Target maximum zone-centre phonon frequency without LO shift in crystals that contain hafnium

The task is to find, among 14 crystals that contain hafnium, one with a maximum zone-centre phonon frequency without LO shift of 605 cm⁻¹, within 10 cm⁻¹. Candidates are calculated one by one with PET-OMAD-S in UPET. For each candidate, the volume per atom is known from earlier calculations. The table shows these values.

| candidate | volume per atom (Å³) |
|---|---|
| HfMoN2 (C2/m) | 10.8 |
| Hf2TaVC2 (Cm) | 14.0 |
| Hf3Ti2MoN6 (C2/m) | 10.5 |
| Hf2W2PbS6 (P4/mmm) | 19.1 |
| HfMo2Si6 (C222) | 14.0 |
| HfTaSi4 (F222) | 15.0 |
| Hf2W5N7 (C2/m) | 10.5 |
| HfSi2C3 (Imm2) | 12.1 |
| HfTiTa2Si8 (Pm) | 14.7 |
| Hf3NbN4 (C2/m) | 11.2 |
| HfMo3N4 (P-3m1) | 10.2 |
| Zr2HfTi3N6 (C2/m) | 10.6 |
| Hf2VN3 (P-3m1) | 10.4 |
| HfAlTlBi2 (P-4m2) | 31.0 |

Among crystals that contain hafnium, those with a larger volume per atom mostly have a lower maximum zone-centre phonon frequency without LO shift. We use this trend to choose the next candidate.

HfMo2Si6 is calculated first and gives 407 cm⁻¹. This is too low. The next candidate should have a smaller volume per atom. HfMo3N4, at 10.2 Å³, gives 599 cm⁻¹. The result matches the target within the tolerance. The search ends with this crystal after two runs.